**Search over pressure for a target mean nearest-neighbour distance in Ba2TaBiO6 (R-3)**

To find the pressure at which the mean nearest-neighbour distance of Ba2TaBiO6 (R-3) comes to 2.107 Å within 0.003 Å, we ran PBEsol calculations in the unnamed plane-wave code. Calculations could be set up at 0, 5, 10, 15 and 20 GPa and at no other settings.

A first run was made at 0 GPa and gave 2.164 Å.

Because pressure usually brings the atoms closer together and the last result was too high, the next setting followed directly: 10 GPa. Its run gave 2.125 Å.

Following a straight line through the last two points, the target should be reached near 14.6 GPa. We used 15 GPa, the nearest available setting, and obtained 2.109 Å.

The value was within the tolerance, so we stopped after three runs.